**Tuning the density of MgTe (zinc blende) by share of Mg replaced by Zn**

Calculations with PBE in VASP 6.6.1 were used to locate the share of Mg replaced by Zn at which the density of MgTe (zinc blende) came to 3.911 g/cm³, within 0.080 g/cm³. Only the settings 0, 25, 50, 75 and 100 % were available for the calculations.

The starting point was 50 %, with a result of 4.479 g/cm³. As the value lay above the target and its dependence on the setting was not yet known, a second point at 100 % was calculated. It gave 5.432 g/cm³.

A straight line through the last two runs reached the target at about 20 %. The nearest available setting, 25 %, gave 4.055 g/cm³. The previous step moved toward the target without reaching it. A run further along, at 0 %, yielded 3.660 g/cm³. The search ended without a match. The neighbouring settings 0 % and 25 % bracketed the target of 3.911 g/cm³, yet both results were outside the tolerance. 25 % came closest, at 4.055 g/cm³, and a straight line between the two results reached the target at roughly 16 %.